### Setting the band gap of Cd5SeS4 (Imm2) by varying the strain along [001] under uniaxial stress

In this section I look for the strain along [001] under uniaxial stress that brings the band gap of Cd5SeS4 (Imm2) to 0.838 eV, within 0.002 eV, with calculations done in VASP at the PBEsol level. Only the settings -2.4, -1.2, 0, +1.2 and +2.4 % were available for the runs.

The first run, at 0 %, gives 0.806 eV. The result is below the target, but with only one run it is not clear in which direction to change the setting, so I ran a second calculation at +2.4 %, giving 0.749 eV. From a linear estimate based on the last two runs, the target should be reached at about −1.3 %. Running at the nearest available setting, −1.2 %, gives 0.832 eV. The last step went in the right direction but not far enough, so the next run was made further on at −2.4 %, which gives 0.838 eV. As this falls within the allowed deviation from 0.838 eV, the search stopped here, having taken four runs in total.